Which biaxial strain in the (001) plane gives ZrHClO (Pmm2) the in-plane stress we want?

Using PBE in Quantum ESPRESSO 7.5, I look for the biaxial strain in the (001) plane at which the in-plane stress of ZrHClO (Pmm2) equals −1.35 GPa, within 0.30 GPa. I can only run the calculations at -1.6, -0.8, +0.8 and +1.6 %, so the answer must be picked from these settings.

I begin with +1.6 %, which yields 2.78 GPa. The current result is too high. I use the fact that more stretching needs more tensile stress to choose the side, and run +0.8 %. The result is 1.43 GPa. I fit a straight line to the last two runs and read off about −0.85 %. The run at −0.8 %, the nearest available setting, gives −1.50 GPa. Close enough: the search finishes here, after three runs in total.